Screening of films that contain zinc for a chosen ionisation energy

Which of 11 films that contain zinc reaches an ionisation energy of 4.4 eV? A deviation of up to 0.1 eV is accepted. The candidates are calculated one after the other, using PBEsol in SIESTA. Before these calculations, all structures were relaxed with r2SCAN. Earlier calculations give the band gap for every candidate. The table lists them.

```
candidate	crystal structure	film	band gap (eV)
Zn5TeSeS3(010)	Imm2	3.9 Å	2.2
Zn2CdHg2Te5(010)	Imm2	8.9 Å	1.2
ZnS(11-20)	wurtzite	5.8 Å	3.2
Mg4ZnO5(100)	C2/m	4.3 Å	0.5
ZnPbO2(010)	P2_1/m	5.5 Å	2.5
Na2HfZnO4(010)	C2/m	4.7 Å	1.2
BaZnF4(010)	Cmc2_1	14.6 Å	4.9
ZnSb(001)	Pbca	4.0 Å	1.1
Mg5ZnO6(100)	C2/m	6.3 Å	3.3
MgZnO2(001)	I4_1/amd	4.3 Å	1.5
MgZn4O5(110)	I4/mmm	6.4 Å	1.3
```

Earlier results for films that contain zinc show a trend. Those with a larger band gap mostly have a higher ionisation energy. This guides the choice of candidates. The first calculation is for ZnPbO2(010). The result is 4.8 eV. The value lies above the target. So the next candidate should have a smaller band gap. MgZnO2(001) is chosen, at 1.5 eV. Its result is 4.4 eV. MgZnO2(001) meets the target with 4.4 eV. The search took two runs.